## Crystals of space group R-3 screened by minimum direct gap

Here 10 crystals of space group R-3 are searched for a minimum direct gap of 2.64 eV, within 0.20 eV. PBE0 runs in VASP take them one after another. Geometries were taken from r2SCAN relaxations done before these calculations.

Each candidate comes with a known mean atomic mass, as follows:

| candidate | mean atomic mass (u) |
|---|---|
| Lu4Ti3O12 | 54.50 |
| HfZnO3 | 58.37 |
| SiSn3O8 | 42.68 |
| TiZnO3 | 32.25 |
| CdSnO3 | 55.82 |
| ScCu3Se3 | 67.50 |
| YScO3 | 36.37 |
| CdPbO3 | 73.52 |
| ZrZnO3 | 40.92 |
| CdSiO3 | 37.70 |

Earlier results for crystals of space group R-3 show that a higher mean atomic mass mostly goes with a smaller minimum direct gap. This guides the choice.

To begin, HfZnO3 was calculated. It gives 6.73 eV.

Too high. A crystal with a higher mean atomic mass comes next: CdPbO3, at 73.52 u. It gives 1.81 eV.

Linear estimate from the last two results: a mean atomic mass near 70.96 u. Of the remaining candidates, ScCu3Se3, at 67.50 u, comes nearest. Result: 2.51 eV.

ScCu3Se3 meets the target with 2.51 eV, after three runs.